Target: a mean nearest-neighbour distance of 2.5464 Å for Ge5Sn3 (P3m1), within 0.0010 Å. Parameter: pressure. Method: r2SCAN in VASP. Calculations are available only at the following settings: 0, 0.5, 1 and 2 GPa.

The search starts at 2 GPa, with a result of 2.5342 Å. The last value is too low. Because pressure usually brings the atoms closer together, the search moves to 0.5 GPa. The result there is 2.5531 Å. A straight line through the last two points meets the target at about 1.03 GPa, so the next run is at 1 GPa, the nearest available setting. It gives 2.5465 Å. The result is within the tolerance, so no further runs are needed. Total: three runs.